At which share of Ir replaced by Fe does the density of Ni4Ir5 (I4/mmm) attain 16.512 g/cm³, within a tolerance of 0.400 g/cm³? This question is addressed by MACE-MPA-0 calculations in MACE. Calculations could be carried out only at 0, 40, 60, 80 and 100 %.

An initial calculation at 100 % yields 8.210 g/cm³. A result that is too low at the outermost setting leaves only one direction open. The subsequent run therefore used 60 %, for which the value was 11.880 g/cm³. The straight line through the preceding two runs meets the target at roughly 10 %. At the nearest available setting, 0 %, the result is 16.778 g/cm³. With this result inside the tolerance, the search is complete after three runs in total.

All runs described above are collected in the table below, in chronological order.

```json
[
  {"share replaced (%)": 100, "density (g/cm³)": 8.210},
  {"share replaced (%)": 60, "density (g/cm³)": 11.880},
  {"share replaced (%)": 0, "density (g/cm³)": 16.778}
]
```